**Locating the pressure that yields the required minimum direct gap in LaMnSbO (P4/nmm)**

The minimum direct gap of LaMnSbO (P4/nmm) is calculated at several values of pressure with r2SCAN+rVV10 in the unnamed plane-wave code, until it reaches 1.015 eV to within 0.006 eV. All structures used here had previously been relaxed with r2SCAN. Runs can be carried out at 0, 2, 4 and 6 GPa, and nowhere in between.

A first run at 0 GPa yields 1.039 eV. With the first result too high at an end of the range, only one side of the settings was left to try. Setting 4 GPa came next and yielded 0.973 eV.

The last two runs, joined by a straight line, reach the target at approximately 1.5 GPa. The next run is therefore at 2 GPa, which gives 1.011 eV. This meets the target within the tolerance, so the search is complete after three runs.